The volume per atom of BaSrW2O8 (I-4) depends on the biaxial strain in the (001) plane. Which biaxial strain in the (001) plane gives 15.18 Å³, within 0.02 Å³? LDA calculations in SIESTA are used to find out. Runs are available only at 0, +0.75, +1.5 and +2.25 %.

At +0.75 %, the first run gives 14.97 Å³. The value is too low, and stretching a crystal usually gives it more volume. So +2.25 % comes next. It gives 15.19 Å³. This meets the target of 15.18 Å³. No further runs.